# Locating a prescribed surface energy among films with (110) faces that contain indium

We seek, among 11 films with (110) faces that contain indium, one whose surface energy is 0.308 J/m² within 0.070 J/m², calculating the surface energy of one candidate at a time with PBE in Quantum ESPRESSO. For each candidate, the mean nearest-neighbour distance is already available from earlier calculations:

```
candidate	crystal structure	film	mean nearest-neighbour distance (Å)
Al2InN3(110)	Cmc2_1	9.8 Å	1.9089
In(110)	bcc	16.2 Å	3.2752
Y2Sc2InN5(110)	I4/mmm	4.8 Å	2.2066
ZrMnInAu(110)	P4mm	7.4 Å	2.8272
K2InTl(110)	F-43m	5.8 Å	3.2016
LiInCdNi(110)	F-43m	9.0 Å	2.7033
GaInSe2(110)	P4/mmm	5.8 Å	2.7634
In4Au(110)	Ccce	11.4 Å	2.8450
YSc2In2N5(110)	C2/m	9.4 Å	2.1506
YScInN3(110)	I4mm	9.5 Å	2.2538
YInN2(110)	P4/mmm	7.2 Å	2.3464
```

Among films with (110) faces that contain indium, a larger mean nearest-neighbour distance has mostly gone with a lower surface energy in earlier results. The choice of candidate follows this trend.

For Y2Sc2InN5(110), the first candidate, the surface energy is 0.865 J/m².

Too high. Next candidate, larger in mean nearest-neighbour distance: LiInCdNi(110) (2.7033 Å), with 0.821 J/m².

Since the last result is too high, the next candidate has a larger mean nearest-neighbour distance: In(110), at 3.2752 Å, giving 0.327 J/m².

The target is 0.308 J/m², and this crystal meets it. Total: three runs.